### Finding the strain along [001] under uniaxial stress that sets the mean nearest-neighbour distance of InAg7AuSn (Pm)

For InAg7AuSn (Pm), we search for the strain along [001] under uniaxial stress that gives a mean nearest-neighbour distance of 2.912 Å within 0.001 Å. The runs use SevenNet-0 in SevenNet. Calculations are available only at -0.8, 0, +0.8 and +1.6 %.

A first run at 0 % yields 2.907 Å.

So far the value is too low. The next setting is +1.6 %, chosen because stretching a crystal usually moves its atoms apart. It gives 2.917 Å.

A linear estimate from the last two runs gives about +0.80 %. We run at +0.8 %, the closest setting, and obtain 2.912 Å.

This value is close enough to 2.912 Å. The search is complete after three runs.